Search over biaxial strain in the (001) plane for GaAlAs2 (Cm). Goal: minimum direct gap = 2.225 eV within 0.020 eV. Runs: PBE0@PBE, GPAW. Crystal structures were relaxed with r2SCAN before these calculations. Runs are available only at -1, 0, +1 and +2 %.

Start at +2 %. Result: 1.956 eV.

Result of the first run is below the target. That run already sat at the limit of the range, so the search can only move one way. +1 % gives 2.106 eV.

Estimate by straight line: +0.2 %. Next run at 0 %: 2.232 eV.

That meets the tolerance. No further runs needed.